## The minimum direct gap of crystals that contain germanium and the search for a target value

Which of 15 crystals that contain germanium has a minimum direct gap of 2.9 eV, within 0.2 eV? To answer this, candidates are calculated one after another with r2SCAN+rVV10 in VASP. The calculations used crystal structures that had been relaxed beforehand with r2SCAN+D3(BJ). The mean atomic mass is already known for each candidate and is listed in the table below.

```json
[
  {"candidate": "Si3GeO8", "structure": "I-42m", "mean atomic mass (u)": 23.7},
  {"candidate": "Zn2SiGeSe6", "structure": "R3", "mean atomic mass (u)": 70.5},
  {"candidate": "GeSnSe4", "structure": "P-3m1", "mean atomic mass (u)": 84.5},
  {"candidate": "Si3GeS8", "structure": "I-42m", "mean atomic mass (u)": 34.4},
  {"candidate": "ZnGeCl6", "structure": "C2", "mean atomic mass (u)": 43.8},
  {"candidate": "TiGeTe6", "structure": "C2/m", "mean atomic mass (u)": 110.8},
  {"candidate": "GeF4", "structure": "C2/c", "mean atomic mass (u)": 29.7},
  {"candidate": "Ge3As2P", "structure": "C2/m", "mean atomic mass (u)": 66.5},
  {"candidate": "GeSeS", "structure": "C2/m", "mean atomic mass (u)": 61.2},
  {"candidate": "GeSnSe4", "structure": "P2/m", "mean atomic mass (u)": 84.5},
  {"candidate": "Ge3Sb2O9", "structure": "P6_3/m", "mean atomic mass (u)": 43.2},
  {"candidate": "SiGeS4", "structure": "I4_1/a", "mean atomic mass (u)": 38.2},
  {"candidate": "La2GeBr2", "structure": "R-3m", "mean atomic mass (u)": 102.1},
  {"candidate": "Ga2Ge4O11", "structure": "P-1", "mean atomic mass (u)": 35.6},
  {"candidate": "GeSnBi4Te8", "structure": "Cm", "mean atomic mass (u)": 146.3}
]
```

Earlier results for crystals that contain germanium show that those with a higher mean atomic mass mostly have a smaller minimum direct gap. This was used to guide the choice of the next candidate.

For the first candidate, TiGeTe6, the result is 0.5 eV.

Too low, so a crystal with a lower mean atomic mass is tried: Ge3As2P, at 66.5 u, which gives 0.8 eV.

The result is below the target, so we choose a crystal with a lower mean atomic mass, namely GeF4 (29.7 u). It gives 6.5 eV.

A straight line through the last two results puts the target at a mean atomic mass of about 52.9 u. Of the remaining candidates, GeSeS comes nearest (61.2 u), and it gives 0.5 eV.

From a straight line through the last two results, the target should lie at a mean atomic mass of about 48.6 u. ZnGeCl6, at 43.8 u, is the nearest of those left and gives 2.9 eV.

This is within the tolerance, and the search ended after five runs with this crystal.